The aim is to find the share of Cd replaced by Mg at which ZnCd2S3 (I-4m2) has a mean nearest-neighbour distance of 2.4308 Å, to within 0.0020 Å. Calculations use PBEsol in VASP 6.6.1. Calculations can be done at 0, 25, 50, 75 and 100 % only.

First run: 50 %, giving 2.4018 Å.

The value is below the target. To find the direction, we run at 25 % and get 2.4094 Å.

That moved toward the target but fell short. At 0 %, further on, the result is 2.4308 Å.

That is close enough to 2.4308 Å. No further runs are needed.